The task is to pick from 11 crystals of four elements the one whose Debye temperature comes within 20 K of 172 K. Calculations with PET-OMat-S in UPET are run for one candidate at a time. Each candidate is listed below together with its mean atomic mass, which is known beforehand.

```
candidate	mean atomic mass (u)
TiNbMoC2 (R3m)	52.15
AlIn7Sb2As6 (Pm)	95.24
TiTaAl2Co4 (P4/mmm)	64.81
Al3InSb3As (R3m)	79.50
ZrTiVC2 (R3m)	42.81
ZnSiCS (R3m)	34.38
Cu3Au4PdSn4 (C2/m)	129.98
TaPb2BiS6 (C2/m)	99.67
KSbSO2 (P4mm)	44.98
InHgPSe (R3m)	106.34
AlGa5As2N4 (Cm)	48.46
```

Earlier results for crystals of four elements show that mean atomic mass and Debye temperature mostly move in opposite directions, so that a higher mean atomic mass tends to go with a smaller value of Debye temperature. We use this to guide the choice among the candidates.

We start with Al3InSb3As, for which the calculation gives 263 K.

The value lies above the target, so the next candidate should have a higher mean atomic mass. We take AlIn7Sb2As6, with 95.24 u, and obtain 229 K.

A straight line through the last two results puts the target at a mean atomic mass of about 121.63 u. Of the candidates left, Cu3Au4PdSn4 comes nearest with 129.98 u, and it gives 182 K.

With this result the search ends, since the crystal matches the target of 172 K.